One candidate at a time, the mean nearest-neighbour distance of 9 crystals of space group Cm is calculated with PBE in CP2K until one lies within 0.020 Å of 2.607 Å.

Each candidate's mean atomic mass, known beforehand, appears in the table below.

```
candidate,mean atomic mass (u)
Sc2AlGaIn2N6,42
TaSi4Ge5,66
AlGa5P5N,45
Al2Ga3Sb4As,83
ScNb2AlO8,32
AlGaIn2Sb4,102
Si4Ge5Sn2C,60
Al4Ni3,41
Si2Ge3Sn5,87
```

In earlier results for crystals of space group Cm, the mean nearest-neighbour distance is mostly larger where the mean atomic mass is higher. This is used to choose the next candidate.

1. Starting with Si4Ge5Sn2C, the calculation gives 2.298 Å.
2. The value lies below the target, so the search turns to a higher mean atomic mass and takes Si2Ge3Sn5, at 87 u. This gives 2.601 Å.

This crystal is the one the search was looking for, found after two runs.